To find the share of In replaced by Ga at which the lattice parameter c of LaIn6 (P4/nbm) comes to 8.113 Å, give or take 0.080 Å, I did a series of PBEsol runs in VASP. The only settings available for runs are 0, 25, 66.7 and 100 %.

I began with 25 % and got 8.350 Å. That is too high, and one run does not show which way to go, so I tried 100 %. It gives 7.676 Å. A straight line through the last two runs reaches the target at about 51 %. The nearest setting available is 66.7 %, which gives 7.958 Å. Between 25 % and 66.7 % there is no further setting to try, and neither result is close enough to 8.113 Å. The nearer of the two is 66.7 %, at 7.958 Å. If the result changed linearly between them, the target would be reached near 50 %.